The question was at which strain along [0001] under uniaxial stress the volume per atom of SiC (wurtzite) comes to 10.400 Å³, within 0.006 Å³. We answered it with WC calculations in GPAW 26.7.0. The accessible settings are restricted to -1.5, -1, -0.5 and 0 %.

We started at -1 % and obtained 10.317 Å³. So far the result is too low. It is known that stretching a crystal usually gives it more volume. The search therefore moves to 0 %. There the value is 10.401 Å³. The target of 10.400 Å³ was met at 0 %, with 10.401 Å³, after two runs. Interpolating between the runs, exactly 10.400 Å³ would be reached at about -0.012 %.